For SiGe (zinc blende), which biaxial strain in the (110) plane gives a volume per atom of 21.5 Å³, to within 0.1 Å³? Calculations with PBE, run in VASP 6.6.1, will tell us. The set of available settings is limited to -1.2, 0, +1.2 and +2.4 %.

The first calculation is made at 0 % and gives 21.9 Å³.

Our value is too high. It is known that stretching a crystal usually gives it more volume, so the search continues with -1.2 %. This gives 21.5 Å³.

This is within the tolerance, so the search stops here.